# Exercise: finding a wanted band gap among crystals that contain nitrogen

There are 9 candidates, all of them crystals that contain nitrogen. We want one with a band gap of 3.4 eV, accurate to 0.2 eV. The calculations use HSE06, run in VASP 6.6.1. The crystal structures were relaxed beforehand with PBEsol.

For all candidates, the mean atomic mass is known in advance. The values are as follows.

| candidate | structure | mean atomic mass (u) |
|---|---|---|
| TiSi5N8 | F-43m | 21.5 |
| TiWN2 | Pmm2 | 64.9 |
| Sc2InN3 | Pmmm | 41.1 |
| Al7GaN8 | Pmm2 | 23.2 |
| Na6I3N | Fm-3m | 53.3 |
| Sc2AlGa3PN5 | P3 | 35.6 |
| PrN | rock salt | 77.5 |
| ScIn2N3 | P3m1 | 52.8 |
| ScAl2N3 | Cm | 23.5 |

We can use a trend found in earlier results for crystals that contain nitrogen. In these crystals, the band gap is mostly smaller where the mean atomic mass is higher. That guides our choice.

Step 1: calculate ScAl2N3. The result is 4.9 eV. We are above the target. We therefore move to a higher mean atomic mass. The candidate Sc2AlGa3PN5 has 35.6 u and gives 3.5 eV. The value matches the target within the tolerance. This crystal is the one sought, found after two runs.